BaHfAl2O6 (P4/mmm): pressure required for a given lattice parameter c

For BaHfAl2O6 (P4/mmm), which pressure gives a lattice parameter c of 7.439 Å within 0.007 Å? Calculations with revTPSS in VASP decide. Only the settings 0, 2.5, 5 and 7.5 GPa are available for calculation.

At 0 GPa, the first run gives 7.453 Å.

It is known that pressure usually shortens the lattice parameters. With the value too high, the search moves to 5 GPa, which gives 7.390 Å.

Between 0 GPa and 5 GPa the result crosses the target. Run at 2.5 GPa: 7.420 Å.

The target 7.439 Å falls between the results for 0 GPa and 2.5 GPa, which are adjacent settings. Both miss the tolerance. Closest: 0 GPa, at 7.453 Å. A straight line between the two results crosses the target near 1.1 GPa.